Goal: the share of Se replaced by S at which the lattice parameter a of TaSe2 (CdI2 type) reaches 3.35 Å, within 0.01 Å. Calculations use PBE+D3(BJ) in VASP. Calculations can be done for 0, 25, 50, 75 and 100 % and for no other settings.

First setting 50 %. The value comes out as 3.39 Å. The value lies above the target. A second run at 100 % should show the direction. It gives 3.33 Å. Drawing a straight line through the two latest runs points to about 83 %. So the next run is at 75 %, which gives 3.36 Å. The value is within the tolerance. The target was 3.35 Å. Runs made: three runs.